Adjustment of biaxial strain in the (0001) plane to a target volume per atom in W2MoN3 (P-6m2)

We determine the biaxial strain in the (0001) plane for which the volume per atom of W2MoN3 (P-6m2) comes to 9.79 Å³, within 0.03 Å³, by a sequence of calculations with PBEsol in Quantum ESPRESSO 7.5. At settings other than -2, -1, 0, +1 and +2 %, no runs could be done.

The search begins at 0 %, where the result is 10.04 Å³. It is known that stretching a crystal usually gives it more volume. With the current value too high, the search therefore moves to -1 %, where the result is 9.90 Å³. A straight line through the last two runs reaches the target at about -1.8 %. The nearest available setting is -2 %, which gives 9.78 Å³. The result therefore agrees with the target of 9.79 Å³ within the tolerance, and no further run is needed.

Each of the runs discussed above appears in the table below, in order of execution.

<table>
<tr><th>strain (%)</th><th>volume per atom (Å³)</th></tr>
<tr><td>0</td><td>10.04</td></tr>
<tr><td>-1</td><td>9.90</td></tr>
<tr><td>-2</td><td>9.78</td></tr>
</table>